### Searching crystals of space group R3m that contain phosphorus for a target elastic constant C12

The search covers 13 crystals of space group R3m that contain phosphorus and seeks an elastic constant C12 of 41 GPa, within 1 GPa, using PBEsol in VASP for one candidate after another. Earlier calculations provide the formation energy of every candidate. The table shows these values.

```
candidate    formation energy (eV/atom)
Al7Sb2As2P3                       −0.34
Al4PN3                            −1.03
Al5As4P                           −0.46
Al4AsP3                           −0.53
Ga4AsP3                           −0.37
AlInP2                            −0.36
Sn2AsP                             0.06
Ga3In2P5                          −0.29
In4AsP3                           −0.20
Al4As3P                           −0.46
TlSiP                              0.19
Al5As2P3                          −0.51
SrPH                              −0.78
```

Among crystals of space group R3m that contain phosphorus, a higher formation energy mostly goes with a lower elastic constant C12, according to earlier results. The search uses this to choose candidates.

Al5As4P comes first and gives 48 GPa.

Since the value lies above the target, the search picks Ga3In2P5, whose formation energy of −0.29 eV/atom is higher. It gives 46 GPa.

A straight line through the last two results reaches the target at a formation energy near 0.14 eV/atom. Nearest among those left is TlSiP (0.19 eV/atom), with a result of 41 GPa.

This crystal is the one the search looks for, so the search stops here.